## Search over pressure for a chosen maximum zone-centre phonon frequency without LO shift of GaInN2 (R-3m)

Calculations with optB88-vdW in SIESTA are used to find the pressure at which GaInN2 (R-3m) has a maximum zone-centre phonon frequency without LO shift of 548 cm⁻¹, within 4 cm⁻¹. The workflow accepts 0, 4, 8 and 16 GPa as settings and no others.

The first run, at 0 GPa, gives 527 cm⁻¹. With the first run at an end of the range and its value too low, only one direction is left to explore. The workflow continues with 4 GPa: 549 cm⁻¹. This value is close enough to the target, and the search stops here. By interpolation, the setting for exactly 548 cm⁻¹ is about 3.82 GPa.